Determination of the thickness of a film with (11-20) faces that gave RuO3 (P6_322) the wanted density of states near the Fermi level

At which thickness of a film with (11-20) faces does the density of states near the Fermi level of RuO3 (P6_322) come to 0.56 states/eV per atom, within 0.01 states/eV per atom? r2SCAN calculations in VASP were used to find out. The available runs covered 4.7, 7.1, 9.4 and 11.8 Å, and nothing in between or beyond.

The starting point was 9.4 Å. The result was 0.47 states/eV per atom.

Too low. A further run at 4.7 Å was made to establish the direction and returned 0.65 states/eV per atom.

A run at 7.1 Å, between 4.7 Å and 9.4 Å, was made next because the target lay between their results. It gave 0.56 states/eV per atom.

This satisfied the target value, 0.56 states/eV per atom, within the tolerance. The search was stopped after three runs.